## Zr (hcp): setting the density by share of Zr replaced by Zn

Using VASP 6.6.1 with PBEsol, we look for the share of Zr replaced by Zn at which the density of Zr (hcp) comes to 7.617 g/cm³, to within 0.050 g/cm³. Sampling is restricted to 0, 25, 50, 75 and 100 %, with nothing in between.

First run: 100 %, giving 7.729 g/cm³. Too high: that was the outcome of the first run, made at the end of the available range. With the search now confined to one side, 50 % is tried next and gives 7.273 g/cm³. Since 50 % and 100 % bracket the target, 75 % is tried next and yields 7.595 g/cm³. This falls within the tolerance, so the search for 7.617 g/cm³ ends with three runs.